Which of 11 crystals of two elements has a Debye temperature of 370.8 K, within 10.0 K? We answer this by calculating the Debye temperature of one candidate after another with PBEsol in the unnamed plane-wave code. For each candidate, the mean nearest-neighbour distance from earlier calculations is given below.

| candidate | mean nearest-neighbour distance (Å) |
|---|---|
| AlAg (NiAs type) | 2.77 |
| Mn5B2 (C2/c) | 2.04 |
| Al2Se3 (Immm) | 2.51 |
| SnN3 (R-3m) | 1.67 |
| Na3P (ReO3 type) | 2.73 |
| Nb3Sb (Pm-3n) | 2.70 |
| TiMo3 (P2/m) | 2.67 |
| VAg3 (P4/mmm) | 2.77 |
| GaSb (rock salt) | 2.85 |
| NiRu2 (P-62m) | 2.57 |
| TaIr3 (Cu3Au type) | 2.75 |

Among crystals of two elements, a larger mean nearest-neighbour distance mostly goes with a lower Debye temperature, according to earlier results. The search uses this trend.

1. As the first candidate, VAg3 has a Debye temperature of 276.8 K.
2. The value is too low. We therefore turn to Al2Se3, whose mean nearest-neighbour distance is smaller at 2.51 Å, and obtain 351.4 K.
3. This is below the target, so a crystal with a smaller mean nearest-neighbour distance is next: Mn5B2, with 2.04 Å. It gives 612.7 K.

The search ended without a match. The results so far and the rule that guided the search place the wanted crystal at a mean nearest-neighbour distance between 2.04 Å and 2.51 Å, but none of the untried candidates falls in that range. The closest value came from Al2Se3, at 351.4 K.